Search among crystals that contain titanium for a target degree of spin polarisation near the Fermi level

The question was which of 13 crystals that contain titanium has a degree of spin polarisation near the Fermi level of 92.86 %, within 3.00 %. We calculated the degree of spin polarisation near the Fermi level for one candidate at a time with LDA in CP2K 2026.2. Before these calculations, all structures had already been relaxed with PBE. We used the known mean atomic mass of the candidates, listed here.

| candidate | mean atomic mass (u) |
|---|---|
| La2TiFeO6 (P4/mmm) | 47.8 |
| TiSnPb3C3 (P3m1) | 103.0 |
| TiMnCo2 (Heusler) | 55.2 |
| TiMnBiAs (P3m1) | 96.7 |
| YTiO3 (P3m1) | 37.0 |
| Ti3Co3SiGe2 (P-62m) | 54.9 |
| TiMnSbAs (P3m1) | 74.9 |
| TiVO4 (I-4m2) | 27.1 |
| TiV3SnC3 (P3m1) | 44.4 |
| TiCr3O6 (R3) | 30.0 |
| Ti2CrN3 (P-3m1) | 31.6 |
| TiFe2BiO6 (R3) | 46.5 |
| TiVO4 (Cmmm) | 27.1 |

The choice followed earlier results for crystals that contain titanium, in which a higher mean atomic mass was mostly accompanied by a lower degree of spin polarisation near the Fermi level.

For Ti3Co3SiGe2, the first candidate, the result was 4.65 %.

The value was below the target. We moved to a lower mean atomic mass and took TiVO4 (I-4m2) (27.1 u), which gave 91.41 %.

This crystal met 92.86 %, which ended the search after two runs.